# Search for a given Debye temperature among crystals that contain aluminium

The search looked for a Debye temperature of 303.54 K, within 10.00 K, among 9 crystals that contain aluminium. Each candidate was calculated in turn in MACE at the MACE-MPA-0 level.

The mean nearest-neighbour distance of each candidate, known from earlier calculations, was as follows.

| candidate | structure | mean nearest-neighbour distance (Å) |
|---|---|---|
| Al5GaAs3N3 | P3m1 | 2.08 |
| AlGa2Sb3 | P3m1 | 2.68 |
| AlWS4 | Cmmm | 2.34 |
| Al2SbAs | Pmn2_1 | 2.52 |
| Al2B2Sb3P | Fmm2 | 2.23 |
| Zn2Al3InO8 | Cm | 1.93 |
| MnAlFeNi | F-43m | 2.49 |
| Al5As4P | Imm2 | 2.44 |
| LaAl2SbO6 | P4/mmm | 2.05 |

For crystals that contain aluminium, earlier results indicated that the Debye temperature was mostly lower where the mean nearest-neighbour distance was larger. This rule guided the search.

The first candidate was MnAlFeNi, whose Debye temperature came out as 490.19 K.

A candidate with a larger mean nearest-neighbour distance was needed because the result was too high. AlGa2Sb3, with 2.68 Å, gave 243.54 K.

Since the value fell short of the target, the next candidate was Al2SbAs, with a smaller mean nearest-neighbour distance of 2.52 Å. Its result was 298.83 K.

This crystal matched the target of 303.54 K, and the search was ended after three runs.